# Band gap across crystals that contain germanium: searching for a target value

We have 16 crystals that contain germanium and want the one whose band gap is 5.47 eV, give or take 0.30 eV. Each candidate is calculated separately with HSE03 in VASP. The crystal structures were relaxed beforehand with PBEsol, not with the method used for these values.

The mean atomic mass is already known for every candidate, as listed below.

```
candidate        structure  mean atomic mass (u)
ZrHfGe2O8             C222                    45
ZrGe2O6               C222                    37
Si3Ge3N8               P-6                    30
TiSi2GeN4O2             P1                    26
Sr2CaGa3Ge3H3           R3                    54
Ge3Sn3N8                Pm                    49
TiGe           zinc blende                    60
SiGeO4                 I-4                    27
SiGe                 P-3m1                    50
ZnGeAs2                R3m                    72
ZrTiGe2O6             Pmm2                    38
SiGeN2O               P2_1                    29
Si2GeO6               C222                    25
GeTe             rock salt                   100
Si4GeSnO12              C2                    28
Zr2SiGeTe8            Pmmm                   109
```

Earlier results for crystals that contain germanium show that those with a higher mean atomic mass mostly have a smaller band gap. That is a useful guide when choosing the next candidate.

Starting with ZrHfGe2O8, the result is 4.52 eV.

To bring the value up, the next candidate needs a lower mean atomic mass. That is ZrGe2O6, with 37 u, which gives 5.64 eV.

The answer is ZrGe2O6, with 5.64 eV, found after two runs.